The question is this. Which of 9 crystals that contain selenium has an effective electron mass of 0.14 mₑ, within 0.01 mₑ? The effective electron mass is calculated for one candidate at a time, with r2SCAN in GPAW. A prior relaxation with PBEsol provided the crystal structures. Each candidate's minimum direct gap is available from earlier calculations. These values appear in the table that follows.

```json
[
  {"candidate": "AlGaSe3 (Pmn2_1)", "minimum direct gap (eV)": 1.1},
  {"candidate": "Na2HgSiTeSe3 (Cm)", "minimum direct gap (eV)": 1.4},
  {"candidate": "KGaSe2 (I-42d)", "minimum direct gap (eV)": 2.3},
  {"candidate": "Cd4SeS3 (P3m1)", "minimum direct gap (eV)": 1.2},
  {"candidate": "RbAuSe (Cmcm)", "minimum direct gap (eV)": 2.4},
  {"candidate": "BeCd3SeS3 (P3m1)", "minimum direct gap (eV)": 1.5},
  {"candidate": "GaAgSe2 (I-42d)", "minimum direct gap (eV)": 0.8},
  {"candidate": "Mg4TeSeS2 (P3m1)", "minimum direct gap (eV)": 2.1},
  {"candidate": "LiGaSe2 (I-42d)", "minimum direct gap (eV)": 2.7}
]
```

For crystals that contain selenium, earlier results indicate that the minimum direct gap and the effective electron mass tend to rise together. This informs which candidate to try. The first candidate is BeCd3SeS3. Its effective electron mass comes out as 0.18 mₑ. The value is too high. A smaller minimum direct gap is called for, so Cd4SeS3 comes next (1.2 eV). The result is 0.14 mₑ. This crystal meets the requirement, and the search ends.